We search 13 films that contain oxygen for an electron affinity of 3.450 eV, allowing 0.080 eV. The candidates are calculated one after another with r2SCAN, using VASP 6.6.1. From earlier calculations we know the band gap of each candidate. These values are collected below.

| candidate | crystal structure | film | band gap (eV) |
|---|---|---|---|
| NaSbO2(001) | C2/c | 4.4 Å | 2.98 |
| ThGeO4(001) | I4_1/a | 14.3 Å | 4.50 |
| ScInCu2O4(11-20) | P-3m1 | 8.1 Å | 0.76 |
| ZrHfO4(100) | Cmmm | 10.2 Å | 2.98 |
| SnPbO3(110) | Cmcm | 6.2 Å | 2.15 |
| ZnCdO2(110) | P4/mmm | 4.5 Å | 0.40 |
| Sb2O3(001) | Pccn | 5.4 Å | 0.82 |
| TaAsO(010) | P2_1/c | 5.6 Å | 0.30 |
| Sr2HfSnO6(100) | I4/m | 8.5 Å | 3.03 |
| SrBiIO2(100) | Cmcm | 5.9 Å | 3.13 |
| Ba2FeBiO6(110) | Fm-3m | 8.7 Å | 0.93 |
| Sc2O3(0001) | P-3m1 | 16.7 Å | 4.16 |
| SiO2(010) | Cc | 8.7 Å | 2.36 |

For films that contain oxygen, earlier results show that band gap and electron affinity mostly move in opposite directions: a larger band gap usually means a smaller electron affinity. The choice follows from this.

Our first choice is SiO2(010), and its electron affinity is 4.343 eV.

To bring the value down, we pick a crystal whose band gap is larger: Sc2O3(0001), at 4.16 eV. The result is 3.056 eV.

From a straight line through the two latest results, we expect the target near a band gap of 3.61 eV. The nearest remaining candidate is SrBiIO2(100), with 3.13 eV, which gives 3.429 eV.

No further crystals need to be checked, since this one is within the tolerance of the target.